### Search over biaxial strain in the (0001) plane for a set density of LaGaO3 (R-3c)

Target: a density of 7.29 g/cm³ for LaGaO3 (R-3c), within 0.01 g/cm³. To get there, the biaxial strain in the (0001) plane is changed and each run is calculated in UPET with PET-OMAD-S. We can set up runs at -1.5, -0.75, 0, +0.75 and +1.5 % and at no other setting.

Beginning with 0 %, the value comes out at 7.13 g/cm³. Stretching a crystal usually lowers its density. With the value too low, that points to −1.5 % as the next setting. Result: 7.29 g/cm³. Target reached, and the search ends after two runs.